**LuTlPI (R3m): finding the biaxial strain in the (0001) plane that gives the wanted mean nearest-neighbour distance**

Using PBE+D3(BJ) in VASP, I searched for the biaxial strain in the (0001) plane at which LuTlPI (R3m) has a mean nearest-neighbour distance of 2.837 Å, to within 0.003 Å. The available runs cover -3.6, -2.4, -1.2 and 0 % and nothing in between.

The first run, at 0 %, gives 2.859 Å. With the value too high, I used what is known from physics: stretching a crystal usually moves its atoms apart. That pointed me to -2.4 %, and the run gave 2.832 Å.

The target sits between the values at -2.4 % and 0 %. At -1.2 %, in between, I get 2.845 Å. This search has no successful setting. Between the neighbouring settings -2.4 % and -1.2 % the result passes the target of 2.837 Å, but neither run lands within the tolerance. I record -2.4 %, at 2.832 Å, as the closest. A straight line between the two results crosses the target at about -1.9 %.